Screening crystals that contain nitrogen for a target density

Here we search 10 crystals that contain nitrogen for a density of 5.80 g/cm³, allowing 0.40 g/cm³ either way. Every calculation is a PBE run in VASP, made for one candidate before moving on. The mean atomic mass of each candidate is already known and is given in the table below.

```json
[
  {"candidate": "Hf4VCN4 (R3m)", "mean atomic mass (u)": 83.3},
  {"candidate": "ScAlInN3 (C2/c)", "mean atomic mass (u)": 38.1},
  {"candidate": "TaWN2 (Pmc2_1)", "mean atomic mass (u)": 98.2},
  {"candidate": "LiSiNO (Pca2_1)", "mean atomic mass (u)": 16.3},
  {"candidate": "ZnRu3N (Pm-3m)", "mean atomic mass (u)": 76.5},
  {"candidate": "AgSnN (P6_3mc)", "mean atomic mass (u)": 80.2},
  {"candidate": "MgZnIn4N4F4 (F-43m)", "mean atomic mass (u)": 48.6},
  {"candidate": "Al3InN4 (Amm2)", "mean atomic mass (u)": 31.5},
  {"candidate": "Ba2Ir2N3F3 (Fmm2)", "mean atomic mass (u)": 75.8},
  {"candidate": "LiScN2O7 (C2)", "mean atomic mass (u)": 17.4}
]
```

Earlier results for crystals that contain nitrogen show that those with a higher mean atomic mass mostly have a higher density. We use this to guide the choice.

1. For the first candidate, Ba2Ir2N3F3, we obtain a density of 6.34 g/cm³.
2. The result is above the target. The next candidate should have a lower mean atomic mass, and MgZnIn4N4F4, at 48.6 u, gives 5.43 g/cm³.

This is the crystal that meets the target of 5.80 g/cm³, and we stop after two runs.